At what biaxial strain in the (10-10) plane does the mean nearest-neighbour distance of SiGe13 (R3m) come to 2.3986 Å, within 0.0030 Å? This is answered by calculations with PBEsol, carried out in the unnamed plane-wave code. Within this data set, results can only be looked up at -3, -1.5, 0, +1.5 and +3 %.

The first setting tried is 0 %, and the result is 2.4424 Å. At this point the value is too high. The search continues on the side given by the fact that stretching a crystal usually moves its atoms apart, which leads to −3 % and a result of 2.3974 Å. That lies close enough to the target of 2.3986 Å, so no further runs are needed. If one interpolates between the runs, a value of exactly 2.3986 Å corresponds to about −2.92 %.